**Finding the pressure that gives CdRh2Sn (Heusler) the wanted Fermi velocity**

Let's find which pressure brings the Fermi velocity of CdRh2Sn (Heusler) to 3.87 ×10⁵ m/s, within 0.01 ×10⁵ m/s. The calculations use PBEsol in VASP. Runs exist for 0, 2.5, 5 and 7.5 GPa. Those are the only settings we can pick from.

The first run, at 0 GPa, gives 3.79 ×10⁵ m/s. So the opening run was at the edge of the range, and it gave too low a value. There is no room to go further out, which means every remaining candidate is on one side. We take 2.5 GPa next and get 3.83 ×10⁵ m/s.

Using a straight line through the two latest runs, we'd expect the target at about 5.0 GPa. We run the nearest setting, 5 GPa, and get 3.87 ×10⁵ m/s. That is within the tolerance, so the search ends here, after three runs.

To keep track, the table below lists every run so far in the order it was carried out.

```
pressure (GPa),mean Fermi velocity (×10⁵ m/s)
0,3.79
2.5,3.83
5,3.87
```